Our search covers 10 crystals of space group Pm that contain silicon. The target is a density of 10.37 g/cm³ with a tolerance of 0.20 g/cm³. Each step is one calculation with PBEsol in GPAW. The mean atomic mass of every candidate is known beforehand and is shown below.

```
candidate	mean atomic mass (u)
HfTi3Si4	54.3
HfTi2VSi8	45.8
ZrSiGe4Sn2	80.9
ZnAl2SiN4	25.4
Ti3NbSi3Ge	49.2
Si2Ge3Pb2C	87.6
V3WSi2Ge2	67.3
Ti3Co2NiSi2Ge	49.9
Pd4PtRuSi3	89.6
HfVNiPt5Si8	93.0
```

A trend from earlier results guides the choice. Among crystals of space group Pm that contain silicon, those whose mean atomic mass is higher mostly have a density that is higher.

1. The first candidate is Ti3NbSi3Ge, which gives 5.49 g/cm³.
2. We are below the target, so the next crystal should have a higher mean atomic mass. HfVNiPt5Si8 fits, with 93.0 u, and gives 10.40 g/cm³.

That is close enough to 10.37 g/cm³, and the search ends with this crystal.